# Finding the biaxial strain in the (11-20) plane that gives CoRh (R-3m) a wanted density

For CoRh (R-3m), we search for the biaxial strain in the (11-20) plane that yields a density of 10.060 g/cm³, allowing a deviation of 0.030 g/cm³. Each trial is a calculation with PBE in GPAW. For this question we are restricted to runs at 0, +1.2, +2.4 and +3.6 %.

A first calculation at 0 % returns 10.424 g/cm³.

The result up to this point is too high. It is known that stretching a crystal usually lowers its density, so the setting has to be shifted accordingly, and with +2.4 % the calculation gives 10.075 g/cm³.

That is within the tolerance around the target of 10.060 g/cm³, which brings the search to an end.